Biaxial strain in the (0001) plane and the mean nearest-neighbour distance of Cd2SeS (P3m1)

This search determines the biaxial strain in the (0001) plane that brings the mean nearest-neighbour distance of Cd2SeS (P3m1) to 2.557 Å (tolerance 0.001 Å). Each run is a Stillinger-Weber calculation in LAMMPS 22 Jul 2025. Runs are available only at 0, +0.75, +1.5 and +2.25 %.

We begin at +1.5 % and obtain 2.563 Å. Because stretching a crystal usually moves its atoms apart, a value that is too high calls for a move toward +0.75 %. That run gives 2.557 Å. This meets the target of 2.557 Å within the allowed deviation. No further runs are needed.